Which of the crystals of space group Cm that contain phosphorus reaches the wanted band gap?

Among 14 crystals of space group Cm that contain phosphorus, we look for a band gap of 1.026 eV, within 0.070 eV. One candidate at a time, revPBE calculations in GPAW give the band gap. The crystal structures used here are relaxed beforehand with PBE.

The table lists the mean atomic mass of each candidate, which is already known.

| candidate | mean atomic mass (u) |
|---|---|
| AlIn3As2P2 | 72.9 |
| AlGaInP3 | 50.7 |
| In6SbAsP4 | 84.1 |
| Al2SbP | 51.7 |
| AlGa2InP4 | 50.6 |
| Al5GaP6 | 32.5 |
| In3BAs2P2 | 70.9 |
| TaNbP2 | 84.0 |
| AlGaIn3P5 | 59.6 |
| In3SbAsP | 95.4 |
| Ga4AsP3 | 55.8 |
| Al2GaP3 | 36.1 |
| Ga6SbAsP4 | 61.6 |
| Al4Sb2AsP | 57.2 |

We choose candidates using a trend from earlier results for crystals of space group Cm that contain phosphorus: where the mean atomic mass is higher, the band gap is mostly smaller.

1. For In6SbAsP4, the first candidate, we get 0.000 eV.
2. Too low, so we pick Al4Sb2AsP, with a lower mean atomic mass of 57.2 u, and get 1.006 eV.

This crystal meets the target of 1.026 eV, so the search ends after two runs.